Strain along [100] under uniaxial stress as a control on the volume per atom of CoNiSi4 (P4/mmm)

For CoNiSi4 (P4/mmm), we search for the strain along [100] under uniaxial stress that yields a volume per atom of 12.575 Å³ within 0.006 Å³, running PET-OMAD-S calculations in UPET. Runs are available at -2.4, -1.6, -0.8 and 0 % and at no other settings.

Starting at 0 %, we find 12.658 Å³.

The current result is too high, and stretching a crystal usually gives it more volume. The next run therefore uses −1.6 % and yields 12.578 Å³.

With this result inside the tolerance, the search concludes.